# Biaxial strain in the (001) plane needed for a chosen band gap in Sr2MgWO6 (I4/m)

Which biaxial strain in the (001) plane brings the band gap of Sr2MgWO6 (I4/m) to 3.086 eV? We accept results within 0.007 eV. Each run is done with the unnamed code at the PBE level. Runs can be done at -3, -2, -1 and 0 % and nowhere else. Any answer has to come from one of these settings.

Run 1 is at 0 % and gives 3.043 eV. Run one sat at the edge of the available settings. The value it gave was too low. So the search can only move one way from here. Next up is -2 %, which gives 3.139 eV.

A linear estimate from the last two points puts the target near -0.9 %. We run -1 %, the closest setting. It gives 3.086 eV. This value is close enough to the target of 3.086 eV. The search took three runs.